Adjusting the pressure to obtain a target effective hole mass for H4CN2O (P-42_1m)

The aim was to find the pressure at which the effective hole mass of H4CN2O (P-42_1m) reached 4.793 mₑ within 0.040 mₑ. This was determined from TASK calculations in VASP 6.6.1. Before the properties were calculated, each structure had been relaxed at the HSE06+D3 level. The grid of settings comprised 0, 2, 4 and 6 GPa only.

A first calculation was made at 4 GPa and gave 4.977 mₑ.

As the first result lay above the target and its dependence on the setting was not yet known, the next run was made at 2 GPa. This gave 5.517 mₑ.

The direction was therefore reversed, and the run at 6 GPa gave 4.810 mₑ.

This was within the tolerance, and the search ended.

The table below lists the complete set of runs, ordered as they were carried out.

| pressure (GPa) | hole mass (mₑ) |
|---|---|
| 4 | 4.977 |
| 2 | 5.517 |
| 6 | 4.810 |